Question: which of 15 crystals of four elements reaches a maximum instantaneous d-shell moment of 1.9 μB, to within 0.1 μB? Candidates are run one after another with PBEsol+DMFT in w2dynamics. These calculations start from structures that were relaxed with r2SCAN beforehand. The DMFT results are for the paramagnetic state at 600 K. Earlier calculations give the maximum lasting d-shell moment of each candidate, listed below.

```
candidate,structure,max. lasting moment of a d shell (μB)
Ga4Co6Ge3Sn,C2,0.247
ZrHf4Ti3O4,Cm,0.098
SrPdS2O,Cmcm,0.161
NiCuPd2Sn4,C2/m,0.065
Sr2TaFeO6,P4/mmm,4.596
VMnGaNi,F-43m,0.516
HfNbWC3,P3m1,0.045
Ta2VWN4,P3m1,0.096
Zn2PdPtO4,R-3m,0.065
Co4CuPt3O8,R-3m,0.003
Mg2ZnNiO4,Pm,1.904
HfTa2NbN4,Pmm2,0.128
NiCuAg2Sn4,C2/m,0.026
Sr2NiCuSb2,P-6m2,0.304
AlCo2SiGe2,P-4m2,0.085
```

The choice is guided by earlier results for crystals of four elements, where the maximum instantaneous d-shell moment is mostly larger when the maximum lasting d-shell moment is larger. A first calculation for Zn2PdPtO4 gives a maximum instantaneous d-shell moment of 0.8 μB. Too low. We move to a larger maximum lasting d-shell moment and try Mg2ZnNiO4 (1.904 μB), which gives 1.9 μB. That matches the target of 1.9 μB, so the search ends here.